Using VASP 6.6.1 with PBEsol, we vary the pressure for FeSi (P2_13) until its change in volume per atom comes to -2.124 %, within 0.100 %. Calculations can be done at 1.5, 3, 4.5 and 6 GPa only, which sets the resolution of the answer.

The search begins at 6 GPa, which gives -2.331 %. Run one was made at the edge of the available settings. Its value was too low, which leaves settings on one side only. Setting 3 GPa comes next and gives -1.202 %.

The results at 3 GPa and 6 GPa bracket the target. A run at 4.5 GPa, between the two, yields -1.776 %. Between the neighbouring settings 4.5 GPa and 6 GPa, the result passes -2.124 %, but neither setting lands within the tolerance. The best available is 6 GPa, which gives -2.331 %. Interpolating linearly between the two results gives an estimate of about 5.4 GPa.